### Finding the strain along [010] under uniaxial stress that gives AlGaIn2SbAs3 (Pmm2) a target mean nearest-neighbour distance

To find the strain along [010] under uniaxial stress that brings the mean nearest-neighbour distance of AlGaIn2SbAs3 (Pmm2) to 2.583 Å (within 0.001 Å), I ran a series of PW91 calculations in VASP. Runs are only possible at -2, -1, 0, +1 and +2 %, so I'll stick to those.

My first run was at +2 %, which gives 2.588 Å. The current value is too high. I went to 0 % because stretching a crystal usually moves its atoms apart, and that run returned 2.579 Å. Linearly, the last two runs point to about +0.9 %. I used +1 %, the nearest available setting, which comes out at 2.583 Å. That falls inside the tolerance, and the search took three runs in total.

For reference, this is the full list of runs, in the order they were done.

\begin{tabular}{lr}
\hline
strain (\%) & mean nearest-neighbour distance (Å) \\
\hline
2 & 2.588 \\
0 & 2.579 \\
1 & 2.583 \\
\hline
\end{tabular}